Runs with r2SCAN+D3(BJ) in the unnamed code are used to find the strain along [100] under uniaxial stress that brings the maximum zone-centre phonon frequency without LO shift of BeO (P4_2/mnm) to 996.3 cm⁻¹, within 0.5 cm⁻¹. The choice is limited to 0, +1.5, +3 and +4.5 %, since runs are possible only there.

The first run, at 0 %, gives 1002.9 cm⁻¹.

At the first setting, which lies at one end of those available, the value is too high. It follows that the next candidate is +3 %. This run gives 996.2 cm⁻¹.

This is within the tolerance, so the search ends after two runs.

By interpolation, the value 996.3 cm⁻¹ itself lies at about +2.96 %.